Among 15 films with (111) faces, we look for one with a surface energy of 3.141 J/m², within 0.100 J/m². Each candidate is calculated in turn with PBEsol in Quantum ESPRESSO 7.5. Earlier calculations give the mean nearest-neighbour distance of each candidate:

```
candidate      crystal structure    film  mean nearest-neighbour distance (Å)
W(111)                       bcc   7.3 Å                               2.5852
Fe(111)                      bcc   4.9 Å                               2.3679
Al2Pt(111)          antifluorite  10.2 Å                               2.5153
LaIn3(111)            Cu3Au type   5.4 Å                               3.0379
Rb2SnBr6(111)              Fm-3m  18.4 Å                               2.8493
CrAu3(111)            Cu3Au type   9.3 Å                               2.8230
Cu(111)                      fcc   6.2 Å                               2.5006
Pd(111)                      fcc   4.5 Å                               2.7450
PdTe2(111)                  Pa-3  11.4 Å                               2.6709
ScIr3(111)            Cu3Au type   4.5 Å                               2.6450
Mg3P2(111)                 Pn-3m  13.8 Å                               2.5448
Au(111)                      bcc   3.7 Å                               2.6780
K(111)                       bcc   9.0 Å                               4.3769
FeCo3(111)            Cu3Au type   8.0 Å                               2.4241
Cs2SnCl6(111)              Fm-3m  17.9 Å                               2.7084
```

Previous work on films with (111) faces shows that their mean nearest-neighbour distances and surface energies mostly move in opposite directions, which guides the selection.

We begin with Cs2SnCl6(111). Its surface energy comes out as 0.067 J/m². This is too low, so a crystal with a smaller mean nearest-neighbour distance is next: Fe(111), with 2.3679 Å. It gives 3.181 J/m². The search stops here, since this crystal meets the requirement. It took two runs.